**Screening crystals that contain indium for a chosen band gap**

Here 12 crystals that contain indium are screened for a band gap of 2.1 eV, with a tolerance of 0.1 eV, by calculating one candidate after the other with mBJ in VASP 6.6.1. These calculations start from structures that had already been relaxed with r2SCAN.

Each candidate comes with a known mean atomic mass, listed here.

```
candidate,structure,mean atomic mass (u)
AlIn2P3,P3m1,58.26
AlGaInSb3,P1,96.13
AgInTe2,I-42d,119.47
AlInCdTe2S2,C2,81.93
V2GaInO8,P-1,34.53
NbInO4,Cmmm,45.29
Ga2InSb3,Imm2,103.26
AlIn3As2P2,Cmm2,72.90
Sc2GaInN4,Pmm2,41.31
Y2ScIn5N8,Pm,56.81
AlInO3,R-3,37.96
In4SiO8,C2/m,47.34
```

For crystals that contain indium, earlier results show that the band gap is mostly smaller where the mean atomic mass is higher, so the search follows that trend.

Starting with AlIn3As2P2, the calculation gives 1.5 eV. The value falls short, so the next choice is AlIn2P3, whose mean atomic mass of 58.26 u is lower. Its result is 2.1 eV. That matches the target of 2.1 eV, and the search ends after two runs.